The goal is a mean nearest-neighbour distance of 2.429 Å for WS2 (R3m), within 0.001 Å. We look for the shear strain between [11-20] and [1-100] that gives it. The runs use rVV10 in VASP 6.6.1. The catch is that runs exist for 0, +1.2, +2.4 and +3.6 % and for nothing in between.

First try: 0 %. That gives 2.443 Å. With the extreme setting yielding an excessive value in the first run, the remaining candidates all lie on a single side. The subsequent calculation at +2.4 % returns 2.433 Å. From a straight line through the last two runs, the target sits at roughly +3.4 %. Running at +3.6 %, the closest option, gives 2.429 Å. This meets the target 2.429 Å within the tolerance. No more runs are needed.